Take 13 crystals that contain tellurium. We look for a maximum zone-centre phonon frequency without LO shift of 166.2 cm⁻¹, with a tolerance of 10.0 cm⁻¹. We calculate one crystal after another with PBE+D3(BJ) in the unnamed plane-wave code. The table below lists the volume per atom for each candidate. These values come from earlier calculations.

| candidate | structure | volume per atom (Å³) |
|---|---|---|
| ZnPbTeSe | Pmm2 | 29.15 |
| Sb4Te3S3 | P2/m | 27.54 |
| GaInTeSe | R3m | 29.37 |
| ZnCd3Te4 | P-43m | 32.89 |
| SnTeSe | R3m | 27.19 |
| BiPTe2 | P3m1 | 27.89 |
| MoTeSe | R3m | 21.77 |
| W2Mo2TeSe7 | P3m1 | 20.30 |
| Cu2TeS | P4mm | 18.32 |
| Zr2Te3Se | P3m1 | 28.12 |
| ZnPbTeSe | R3m | 31.44 |
| WMoTe2S2 | P3m1 | 20.35 |
| ZrTiTe2N | R3m | 19.31 |

Among crystals that contain tellurium, earlier results link the two properties. A larger volume per atom mostly comes with a lower maximum zone-centre phonon frequency without LO shift. That guides the next choice. Take WMoTe2S2 first. It gives 414.2 cm⁻¹. The result is too high, so the next volume per atom should be larger. ZnCd3Te4 has 32.89 Å³. It gives 167.3 cm⁻¹. This meets 166.2 cm⁻¹ within the tolerance. So the search has found its crystal.